## Picking a crystal with a set minimum direct gap from sheets that contain selenium

The aim is to find, among 11 sheets that contain selenium, a crystal with a minimum direct gap of 1.706 eV within 0.050 eV. Candidates are calculated one after another with PBEsol+D3(BJ) in SIESTA 5.4.2.

The mean nearest-neighbour distance of each candidate is known from earlier calculations and is listed below.

| candidate | form | mean nearest-neighbour distance (Å) |
|---|---|---|
| Ga2In2TeSe3 | single layer | 2.54 |
| BiSbTe2Se | 3 layers | 2.97 |
| SnSeS | 2 layers | 2.63 |
| In4TeSe2S | single layer | 2.63 |
| Sb2As2Te5Se | 2 layers | 2.86 |
| GaInSe2 | single layer | 2.56 |
| Bi2Se3 | 2 layers | 2.89 |
| GaSe | 2 layers | 2.45 |
| HgPbTeSe | 2 layers | 2.80 |
| SnSe2 | 4 layers | 2.73 |
| BiSbSe3 | 2 layers | 2.86 |

The choice here is guided by earlier results for sheets that contain selenium: a larger mean nearest-neighbour distance mostly comes with a smaller minimum direct gap.

We start with Sb2As2Te5Se, which gives 0.488 eV. The result lies below the target. The next candidate therefore has a smaller mean nearest-neighbour distance: GaSe, at 2.45 Å, which gives 1.713 eV. After two runs, the answer is GaSe, whose value of 1.713 eV agrees with the target of 1.706 eV.